## Search over share of As replaced by P for a chosen Young's modulus of AlAs (rock salt)

Target: a Young's modulus of 106.5 GPa for AlAs (rock salt), within 2.0 GPa. Calculations with PET-OMat-S in UPET search over share of As replaced by P. Available settings for runs: 0, 25, 50, 75 and 100 %, and none in between.

Starting at 0 % gives 100.4 GPa. The first run sat at the edge of the settings and fell short. Only one side is left to try. 25 % comes next and yields 110.7 GPa. The target of 106.5 GPa lies between the results for 0 % and 25 %, the two neighbouring settings, and is matched by neither within tolerance, so no setting is found. 25 % is closest, with 110.7 GPa. A linear estimate between them gives about 15 %.